Target: a substitution energy of -1.0 eV (within 0.1 eV) among 10 oxygen-doped crystals that contain nitrogen. Candidates are calculated one at a time with PBE using Quantum ESPRESSO. Known change in volume per atom of the candidates, from earlier calculations:

```
candidate	crystal structure	defect	change in volume (%)
Ta6CN2	P-31m	O-doped, cell of 27 atoms	0.216
NbN	WC type	O-doped, +1.5% biaxial strain in the (0001) plane, cell of 36 atoms	0.162
BN	wurtzite	O-doped, cell of 36 atoms	0.706
YSc2N3	C2/m	O-doped, cell of 24 atoms	-0.356
Sc5AlN6	C2/m	O-doped, cell of 24 atoms	-0.463
Ti4CN3	P4/mmm	O-doped, cell of 32 atoms	0.348
Ca2NCl	P-3m1	O-doped, cell of 36 atoms	-0.592
GaAl3N4	Pm	O-doped, cell of 32 atoms	1.060
Si5GeN8	Pm	O-doped, cell of 28 atoms	2.027
HfTiN2	P4/mmm	O-doped, cell of 32 atoms	0.192
```

Among oxygen-doped crystals that contain nitrogen, a larger change in volume per atom has mostly gone with a higher substitution energy in earlier results. The choice of the next candidate relies on this, within oxygen-doped crystals that contain nitrogen only. O-doped Ca2NCl comes first and gives -2.6 eV. The next candidate, O-doped NbN, has a larger change in volume per atom of 0.162 % and gives -1.1 eV. This crystal is the one sought, and the search ends after two runs.